The task is to find the pressure at which the mean nearest-neighbour distance of GePBr (P6_3mc) reaches 2.4950 Å, within 0.0010 Å. r2SCAN+D3(BJ) calculations in GPAW 26.7.0 provide the answer. We can run calculations only at 0, 1, 2 and 3 GPa.

A first calculation at 1 GPa returns 2.5095 Å. The current result is too high, and pressure usually brings the atoms closer together. The search therefore tries 3 GPa next and obtains 2.4944 Å. This is close enough to 2.4950 Å to meet the tolerance, so no further runs follow. An interpolation between runs puts the exact value of 2.4950 Å near 2.92 GPa.